### Memo: which of the crystals that contain fluorine meets the wanted band gap

I want to find which of the 9 crystals that contain fluorine reaches a band gap of 5.6 eV, within 0.1 eV. To answer this I calculate one candidate at a time with PBE+D4 in VASP. I did not relax the structures in this step. They had been relaxed with PBE beforehand.

The mean atomic mass of each candidate is known in advance, as listed here.

| candidate | structure | mean atomic mass (u) |
|---|---|---|
| H4NF | P6_3mc | 6.2 |
| Na2LiF3 | P-3m1 | 18.3 |
| AsH4F | P6_3mc | 16.3 |
| CaClF | P4/nmm | 31.5 |
| BaCaCl2F2 | Imma | 47.7 |
| NaBiBr2F2 | P4mm | 71.6 |
| SrClF | P4/nmm | 47.4 |
| KH3F4 | R-3c | 14.8 |
| BaClF | P4/nmm | 63.9 |

Earlier results for crystals that contain fluorine show that those with a higher mean atomic mass mostly have a smaller band gap. This relation guides the choice among the candidates. For NaBiBr2F2, the first candidate, I get 1.5 eV. Since the result is below the target, I picked a crystal with a lower mean atomic mass: KH3F4, at 14.8 u. It gives 7.3 eV. A straight line through the last two results puts the target at a mean atomic mass of about 31.4 u. Of the remaining candidates, CaClF comes nearest (31.5 u), and it gives 5.7 eV. That is within tolerance of the target, so this is the crystal the search was for.